Task for Al4GaP5 (Imm2): tune the strain along [010] under uniaxial stress until the uniaxial stress hits -1.22 GPa, within 0.10 GPa. All runs use PBE in the unnamed plane-wave code. The setup allows runs at -1, -0.5, +0.5 and +1 % and at no other settings.

The run at -0.5 % gives -0.63 GPa.

So far the value is too high, and more stretching needs more tensile stress. This points to -1 % as the next setting. It gives -1.28 GPa.

The value is close enough to -1.22 GPa, so the search closes after two runs.

Interpolation between the runs gives about -0.954 % for exactly -1.22 GPa.